Which of 9 crystals of two elements has a minimum direct gap of 1.281 eV, within 0.050 eV? We calculate the minimum direct gap for one candidate at a time with LDA+SOC in FLEUR MaX-R8.1. The structures were relaxed beforehand with PBE+D3(BJ).

The mean atomic mass is already known for each candidate.

| candidate | mean atomic mass (u) |
|---|---|
| Bi2Te3 (R-3m) | 160.15 |
| MoS2 (P6_3/mmc) | 53.36 |
| ZrS2 (CdI2 type) | 51.78 |
| WSe2 (P6_3/mmc) | 113.93 |
| HfS2 (CdI2 type) | 80.87 |
| MoSe2 (P6_3/mmc) | 84.63 |
| SnS2 (CdI2 type) | 60.94 |
| Bi2Se3 (R-3m) | 130.97 |
| SnSe2 (CdI2 type) | 92.22 |

A guide for crystals of two elements: when the mean atomic mass is higher, the minimum direct gap is mostly smaller. Earlier results show this. Starting with SnSe2, we obtain 0.585 eV. That is too low. So we take a crystal with a lower mean atomic mass: ZrS2, at 51.78 u. It gives 1.277 eV. This crystal fits. No further candidate is needed.